Log: screening crystals that contain lead by mean nearest-neighbour distance

Using PBE in GPAW, I compute the mean nearest-neighbour distance of one candidate after another among 8 crystals that contain lead until one is at 3.237 Å to within 0.040 Å. The table below gives the mean atomic mass of each candidate, which I already had.

```
candidate              mean atomic mass (u)
HfTiPb2O6 (Pmm2)                         74
SnPb3Se4 (P4/mmm)                       132
Sr2TiPbO6 (I4/m)                         53
BaTiSnPbO6 (P4_2/mmc)                    61
SnPbSe2 (P4/nmm)                        121
Ti2SnPb3O9 (P-3m1)                       65
Sn2PbTe3 (P-3m1)                        138
MgPb2S3 (P-3m1)                          89
```

From what I have seen before for crystals that contain lead, the mean atomic mass and the mean nearest-neighbour distance tend to rise together. I pick candidates on that basis. The first candidate is SnPbSe2, and its mean nearest-neighbour distance comes out as 3.006 Å. Too low. I moved to Sn2PbTe3, whose mean atomic mass is higher (138 u), and got 3.212 Å. Good enough: this crystal meets the target, and it took two runs.